# Finding the biaxial strain in the (10-10) plane at which Cd5SeS4 (R3m) reaches a wanted mean nearest-neighbour distance

We look for the biaxial strain in the (10-10) plane at which Cd5SeS4 (R3m) has a mean nearest-neighbour distance of 2.5660 Å (to within 0.0010 Å), using SevenNet-l3i5 in SevenNet 0.13.0. Runs can be performed at -1.6, -0.8, 0, +0.8 and +1.6 %, but not at any intermediate setting.

We start at 0 %, which gives 2.5813 Å. The value we have is too high, and stretching a crystal usually moves its atoms apart. This places the next run at -0.8 %, which returns 2.5737 Å. Fitting a straight line to the last two runs gives about -1.61 %. Running at -1.6 %, the nearest setting, yields 2.5665 Å. The result falls within the tolerance, and no further runs are needed.